# Controlling the in-plane stress of FeNi2TeO6 (R3) through the biaxial strain in the (0001) plane

To locate the biaxial strain in the (0001) plane giving an in-plane stress of 2.75 GPa (within 0.60 GPa) for FeNi2TeO6 (R3), a series of PET-OMat-S calculations was run in UPET. The grid of settings comprised -2, -1, +1 and +2 % only.

Starting at -2 %, we obtained -6.35 GPa. The result was too low. It is known that more stretching needs more tensile stress. The search therefore moved to -1 %, and this run gave -3.15 GPa. According to a linear estimate based on the last two runs, the target lay at about +0.8 %. The next run was therefore made at +1 %, giving 3.02 GPa. This was within the tolerance, and the search ended.